The task is to find the biaxial strain in the (001) plane at which Si7Ge (Cm) has a density of 2.64 g/cm³, within 0.01 g/cm³. Calculations with PBEsol in GPAW 26.7.0 provide the answer. You can run the calculation only at 0, +1.2, +2.4 and +3.6 %.

Run one uses +3.6 % and returns 2.61 g/cm³. The current value is too low. From physics we know that stretching a crystal usually lowers its density, so +2.4 % is the sensible next choice. It yields 2.65 g/cm³. With this result the search is complete. The interpolated setting for exactly 2.64 g/cm³ is about +2.70 %.